Tuning the minimum direct gap of Ba2CaTi3O9 (Cmmm) by shear strain between [001] and [100]

At which shear strain between [001] and [100] does the minimum direct gap of Ba2CaTi3O9 (Cmmm) reach 1.816 eV, within 0.006 eV? We answer this with AM05 calculations in SIESTA. These calculations start from structures relaxed with PBEsol. Only the settings 0, +1.2, +2.4 and +3.6 % are available for runs.

The search begins at 0 %, with a result of 1.935 eV. The first result, taken at an end of the range, was too high. This leaves only one direction open. Running with +2.4 % gives 1.868 eV. From the last two runs, a linear estimate gives roughly +4.3 %. The nearest setting is +3.6 %, with a result of 1.818 eV. The deviation from the target of 1.816 eV is within the tolerance, so no further runs are needed.

The table below lists all runs described above, in the order in which they were made.

```json
[
  {"strain (%)": 0, "minimum direct gap (eV)": 1.935},
  {"strain (%)": 2.4, "minimum direct gap (eV)": 1.868},
  {"strain (%)": 3.6, "minimum direct gap (eV)": 1.818}
]
```